Using VASP with PBE, I determine at which biaxial strain in the (001) plane the volume per atom of CsK3Cl4 (Pm-3m) is 35.69 Å³, to within 0.10 Å³. The set of settings I can compute is fixed to -1.6, -0.8, 0, +0.8 and +1.6 %, and no other setting can be checked.

The first run, at 0 %, gives 36.19 Å³. The result so far is too high. Since stretching a crystal usually gives it more volume, I move to −1.6 %, which gives 35.24 Å³. Drawing a straight line through the last two runs puts the target at roughly −0.84 %. I take −0.8 %, the nearest available, and get 35.71 Å³. With 35.71 Å³ at −0.8 %, the target of 35.69 Å³ is met. I needed three runs.